Task: set the biaxial strain in the (001) plane so that the minimum optical phonon frequency of Mg2Pb (antifluorite) is 169.1 cm⁻¹, within 0.6 cm⁻¹. Method: PBE. Program: VASP. Only the settings -1.5, -0.75, 0, +0.75 and +1.5 % can be computed.

At +1.5 %, the first run gives 158.3 cm⁻¹. The value from the first run is too low. That run used an extreme setting, so only one direction is left. We take 0 % next. The result is 164.7 cm⁻¹.

A straight line through the last two runs reaches the target at about -1.03 %. The nearest available setting is -0.75 %. It gives 167.0 cm⁻¹. The last two runs define a straight line. It meets the target near -1.43 %. The closest setting is -1.5 %, which gives 169.5 cm⁻¹. This matches 169.1 cm⁻¹ within the tolerance. The search stops after four runs.

All runs described above are given below, in order.

```
strain (%)  min. optical phonon at Γ (cm⁻¹)
1.5                                   158.3
0                                     164.7
-0.75                                 167.0
-1.5                                  169.5
```